Among 9 crystals that contain aluminium, I looked for a shear modulus of 22.81 GPa to within 1.00 GPa, calculating one candidate at a time with EAM in LAMMPS 22 Jul 2025. For each candidate, the volume per atom is known from earlier calculations. Here are the values.

```
candidate,structure,volume per atom (Å³)
Al5Ni2,R-3m,13.84
Al2CoPt2,Imm2,14.46
ZrAlAg,Imma,18.61
AlCoAg,P3m1,14.93
AlCuPt2,I-4m2,13.97
AlCuPt2,P3m1,14.27
AlCu3Ag,R3m,14.20
TiAl5,P-3m1,17.23
AlFeNi6,P4/mmm,11.48
```

Earlier results offer a useful hint for crystals that contain aluminium. Those with a larger volume per atom mostly have a lower shear modulus, so I chose with that in mind.

First up is AlFeNi6, with a shear modulus of 61.53 GPa.

The value is too high, so the next candidate has a larger volume per atom: TiAl5, at 17.23 Å³, giving 22.46 GPa.

That meets the target of 22.81 GPa, so this crystal is the one.